Target: a minimum direct gap of 1.638 eV ± 0.009 eV for WMoS4 (P-6m2). The setting varied is strain along [11-20] under uniaxial stress, and each run is an r2SCAN calculation in Quantum ESPRESSO. The crystal structures had been relaxed beforehand with rev-vdW-DF2, not with the method used for these calculations. The available settings are limited to 0, +1, +2 and +3 %.

Run 1 is at 0 % and gives 1.665 eV. The first run used a setting at one end of the available range, and its value was too high. Only settings on one side therefore remain, and the next is +2 %, which gives 1.577 eV.

On a straight-line estimate the target falls at about +0.6 %, so the next run is at the nearest setting, +1 %. It gives 1.622 eV. No setting meets the target. The results for the neighbouring settings 0 % and +1 % lie either side of 1.638 eV, but neither falls within the tolerance. The closer of the two is +1 %, at 1.622 eV, and a straight line between them reaches 1.638 eV at about +0.6 %.